**Which pressure gives TaAl2Ni (I4/mmm) the wanted mean nearest-neighbour distance**

Aim: find the pressure at which TaAl2Ni (I4/mmm) has a mean nearest-neighbour distance of 2.720 Å, within 0.002 Å. Calculations with PBEsol in GPAW 26.7.0. Only the following settings are open for runs: 0, 1.5, 3, 4.5 and 6 GPa.

First run at 0 GPa: 2.723 Å. The value is too high. Pressure usually brings the atoms closer together, so the search moves to 3 GPa, which gives 2.708 Å. Since the target falls between the results at 0 GPa and 3 GPa, the next run is at 1.5 GPa. It gives 2.715 Å. The target 2.720 Å falls between the results of the neighbouring settings 0 GPa and 1.5 GPa. Neither is within tolerance. Best available: 0 GPa, 2.723 Å. By linear interpolation the target would be reached near 0.6 GPa.